# Searching crystals of three elements for a given band gap

Which of 10 crystals of three elements has a band gap of 1.168 eV, within 0.200 eV? Candidates are calculated one at a time, using r2SCAN+SOC in VASP 6.6.1.

The mean nearest-neighbour distance of every candidate is known from earlier calculations. It is listed below.

```
candidate	structure	mean nearest-neighbour distance (Å)
NaSbF6	Fm-3m	1.9351
In5Sb3As2	I-4m2	2.7402
SnPbTe2	P4/mmm	3.2270
SiGeSn2	P-4m2	2.6243
SiSnC2	P-4m2	1.9858
BaTiO3	P4mm	2.0961
HfPbO3	cubic perovskite	2.2256
Ca2OsH6	Fm-3m	1.9036
KSbF6	Fm-3m	1.9833
Sr3CdO4	Pm-3m	2.5313
```

The choice is guided by earlier results for crystals of three elements. There, a larger mean nearest-neighbour distance usually means a smaller band gap.

First up: HfPbO3, with a calculated band gap of 2.648 eV.

The result is too high. Next is Sr3CdO4, with a larger mean nearest-neighbour distance (2.5313 Å). It gives 1.103 eV.

This is the crystal sought. The search ends.